For Si3Ge3N8 (P31c), the biaxial strain in the (0001) plane required for a volume per atom of 11.482 Å³ within 0.030 Å³ is located by successive r2SCAN runs in VASP 6.6.1. Calculations are available only at the following settings: 0, +1, +2 and +3 %.

The first run, at 0 %, gives 11.329 Å³.

The result so far is too low. Given that stretching a crystal usually gives it more volume, +2 % is chosen next and yields 11.663 Å³.

A straight line through the last two runs reaches the target at about +0.9 %. The nearest available setting, +1 %, gives 11.495 Å³.

With 11.495 Å³ at +1 %, the search ends after three runs.